Choice of pressure for a target density in SrIBr (P4/nmm)

The question is which pressure gives SrIBr (P4/nmm) a density of 4.16 g/cm³, allowing a deviation of 0.01 g/cm³. I answer it with UPET 0.3.1, at the PET-OMat-S level. Only the settings 0, 0.5, 1 and 1.5 GPa are open to calculation.

Beginning with 1.5 GPa, I get 4.39 g/cm³. The value so far is too high. Since pressure raises the density, I move to 1 GPa, which gives 4.32 g/cm³. From the last two runs, a straight line points to about -0.14 GPa. At 0 GPa, the nearest available setting, the result is 4.16 g/cm³. With this value inside the tolerance, the search is complete after three runs.

For reference, here are all the runs described so far, in the order they were made.

| pressure (GPa) | density (g/cm³) |
|---|---|
| 1.5 | 4.39 |
| 1 | 4.32 |
| 0 | 4.16 |